Among 13 crystals that contain arsenic, a crystal with a Young's modulus of 66.8 GPa, within 3.0 GPa, was sought. Candidates were calculated one after another using PBEsol in VASP. Earlier calculations had already given mean nearest-neighbour distance for every candidate. These values are listed below.

| candidate | structure | mean nearest-neighbour distance (Å) |
|---|---|---|
| In4AsP3 | Pm | 2.5543 |
| BaMg2As2 | P-3m1 | 2.8224 |
| MgAs2P2 | P2_1/c | 2.3615 |
| Ca2AsI | R-3m | 3.0041 |
| Ga3Sb2As | Imm2 | 2.5212 |
| Ga5SbAs2P2 | I-4m2 | 2.4283 |
| MgHfAs2 | I-42d | 2.5820 |
| BiAs | R3m | 2.8266 |
| In4SbAs3 | Pmm2 | 2.6605 |
| GaBAsP | Pmm2 | 2.1384 |
| SrCa2AsN | P4/mmm | 2.5940 |
| Al2In2BiAs3 | Amm2 | 2.5583 |
| Mg4Ag4Sb3As | P-43m | 2.7537 |

Among crystals that contain arsenic, a larger mean nearest-neighbour distance had mostly gone with a lower Young's modulus in earlier results, and the choice was guided by this.

Starting with In4AsP3, the result was 78.5 GPa. The result was above the target, so the next candidate had a larger mean nearest-neighbour distance. This was SrCa2AsN (2.5940 Å), which gave 117.3 GPa. Against the rule of thumb, the value for SrCa2AsN lay further from the target, so mean nearest-neighbour distance was not all that counted. More candidates followed. Being too high, the value called for a crystal with a larger mean nearest-neighbour distance. BiAs, at 2.8266 Å, was chosen and gave 68.6 GPa. The tolerance was met with this crystal, and the search ended.